# Adjusting number of layers to reach a set band gap for WTeSe (P-3m1)

HSE06@PBE calculations in GPAW 26.7.0 are used to find at which number of layers the band gap of WTeSe (P-3m1) equals 1.89 eV, within 0.04 eV. PBE+D3(BJ) was used beforehand to relax the crystal structures. Calculations can be carried out only at the following settings: 1, 2, 3 and 4 layers.

At 4 layers, the first run gives 1.04 eV. With the first run at the end of the available range and its result too low, all remaining candidates lie on one side. 2 layers is tried next and gives 1.23 eV. Since the last step was too small, the next run goes further, to 1 layer, and gives 1.92 eV. This meets the target of 1.89 eV within the tolerance, and no further runs are needed after three runs.

Below, each run described above appears in the sequence in which it was performed.

| layers | band gap (eV) |
|---|---|
| 4 | 1.04 |
| 2 | 1.23 |
| 1 | 1.92 |